This section searches 14 crystals of four elements for one with a minimum direct gap of 1.316 eV, to within 0.100 eV. Candidates are calculated one at a time with PBEsol+D3 in GPAW. Before these calculations, the structures were relaxed with a different method, r2SCAN+D3(BJ). The known values of the mean atomic mass for the candidates are collected in the following table.

```
candidate  structure  mean atomic mass (u)
CuSbP2Se6         C2                    72
ZnCdH4O4        P2/m                    25
BiSbTe2Se         Cm                   133
K2CdI2F2      P4/mmm                    69
Ga7InSe7S       P3m1                    74
SnH9C3I       P2_1/m                    21
ZnSnTeSe       P-6m2                    98
AuSbP2Se6         C2                    85
K2CdCl2F2     P4/mmm                    43
H2C11OF4         P-1                    13
AlB5P3N3        Amm2                    18
GaB5P3N3        Amm2                    22
In4Te2SeS         Cm                   103
NaSbP2Se6         C2                    68
```

The choice was guided by a trend seen in earlier results for crystals of four elements, namely that a higher mean atomic mass mostly comes with a smaller minimum direct gap.

Starting with ZnCdH4O4, the calculated minimum direct gap is 1.950 eV.

Since the result lies above the target, the next candidate should have a higher mean atomic mass. This is K2CdCl2F2, with 43 u, and its calculation gives 4.028 eV.

The calculation for K2CdCl2F2 departs from the expected trend and moves away from the target. This indicates that other factors besides the mean atomic mass play a part. The search continues with the remaining candidates. With the result too high, BiSbTe2Se is chosen next for its higher mean atomic mass of 133 u. It gives 0.246 eV.

The last two results define a straight line that reaches the target at a mean atomic mass of about 108 u. Of the candidates not yet calculated, In4Te2SeS (103 u) is closest, and its result is 0.222 eV.

The result for In4Te2SeS moved away from the target, contrary to the rule of thumb, which shows that the mean atomic mass is not the only factor. The search nevertheless continues. With the result too low, CuSbP2Se6 is chosen next for its lower mean atomic mass of 72 u. It gives 0.931 eV.

By a linear estimate from the last two runs, the target lies at a mean atomic mass of about 55 u. The calculation for the nearest remaining candidate, NaSbP2Se6 with 68 u, gives 1.298 eV.

This crystal therefore meets the target of 1.316 eV, and no further candidates need to be examined.